## Finding the strain along [001] under uniaxial stress that gives V3Co (Pm-3n) a chosen density

The task here is to find the strain along [001] under uniaxial stress that brings the density of V3Co (Pm-3n) to 7.293 g/cm³, with a tolerance of 0.006 g/cm³. The answer comes from calculations with r2SCAN+rVV10 using the unnamed plane-wave code. Calculations are available only at the following settings: -3, -2, -1 and 0 %.

We start at 0 % and obtain 7.209 g/cm³. The value so far is too low. Since stretching a crystal usually lowers its density, the next setting should lie on the side this indicates, so we try -1 %. It gives 7.250 g/cm³. A straight line through the last two runs reaches the target at about -2.0 %. The nearest available setting is -2 %, which gives 7.290 g/cm³. That is close enough to 7.293 g/cm³, and the search stops after three runs.